## Searching crystals that contain aluminium for a set formation energy

We searched 11 crystals that contain aluminium for a formation energy of -0.459 eV/atom within 0.050 eV/atom, running SevenNet-l3i5 in SevenNet on one candidate at a time.

From earlier calculations, the candidates had the following values of volume per atom:

| candidate | structure | volume per atom (Å³) |
|---|---|---|
| Ti2AlN | R3m | 13.287 |
| AlGa2SbAs2 | I-4m2 | 25.605 |
| AlIn4N5 | R3m | 15.009 |
| Al4CuIr | P4/mmm | 17.023 |
| ZnAl2PbO6 | P-6m2 | 11.911 |
| Y4AlGaN6 | Cm | 15.650 |
| GaAlN2 | Pmc2_1 | 11.170 |
| Al3Ga2InP6 | Cm | 21.648 |
| Ti3Al2Mo3C4 | P3m1 | 12.579 |
| TiTaAl2 | Amm2 | 16.591 |
| MgAl4CdO8 | F-43m | 10.357 |

The choice was guided by earlier results for crystals that contain aluminium: a larger volume per atom mostly went with a higher formation energy.

The first candidate was ZnAl2PbO6, with a formation energy of -1.475 eV/atom.

To bring the value up, we picked Al4CuIr, with a larger volume per atom of 17.023 Å³, and obtained -0.477 eV/atom.

With this result the crystal was identified, and the search was complete.